The task is to find, among 11 crystals of space group Pmm2, a crystal whose minimum direct gap is 4.3 eV to within 0.1 eV. The minimum direct gap is computed with PBE0 in VASP 6.6.1, one crystal after another. Keep in mind that the geometries come from a PBEsol relaxation carried out beforehand. The following table gives the known mean atomic mass of each candidate.

| candidate | mean atomic mass (u) |
|---|---|
| Al6Sb3AsP2 | 55.34 |
| MgHgTeSe | 107.87 |
| ZrTiPb2O6 | 64.95 |
| AlGaInAs3 | 72.72 |
| HfPbBi2O6 | 89.96 |
| Ga4As3P | 66.83 |
| Ga6Sb3AsP2 | 76.71 |
| Sc2SnPbO6 | 51.18 |
| SrTi2PbO6 | 48.65 |
| In6Sb3AsP2 | 99.26 |
| ScTi2TlS6 | 53.74 |

Among crystals of space group Pmm2, a higher mean atomic mass has so far mostly gone with a smaller minimum direct gap. This guides the choice of the next candidate. For Ga6Sb3AsP2, the first crystal we calculate, the minimum direct gap is 1.6 eV. The result is below target, so SrTi2PbO6, with a lower mean atomic mass of 48.65 u, is next. It gives 4.3 eV. This is the crystal that meets the target of 4.3 eV, so the search is complete.